We seek the biaxial strain in the (0001) plane at which the birefringence of GaAlN2 (P3m1) comes to 0.043, within 0.002. Each run is a calculation with PBEsol in VASP 6.6.1. Only the settings -2, -1, 0, +1 and +2 % can be computed.

The first run, at 0 %, gives 0.038.

With the value below the target, a probe at -1 % follows. It returns 0.050.

The results for -1 % and 0 % enclose the target of 0.043. These two settings are adjacent among those available. Neither is close enough to the target. The better of the pair is 0 %, at 0.038. A straight line through both results crosses the target at roughly -0.4 %.